# Strain along [100] under uniaxial stress as a control on the transverse strain of NiGe (Pnma)

At which strain along [100] under uniaxial stress does the transverse strain of NiGe (Pnma) reach 0.633 %, within 0.060 %? I answer this question with calculations using PBEsol in Quantum ESPRESSO. Calculations are available only at the following settings: -1.6, -0.8, +0.8 and +1.6 %.

At +0.8 %, the starting point, the result is -0.280 %.

It is known that a crystal that is stretched in one direction usually shrinks across it. With the current value too low, this points me towards -1.6 %, where the result is 0.606 %.

This lies within the tolerance of the target, so I end the search here, after two runs.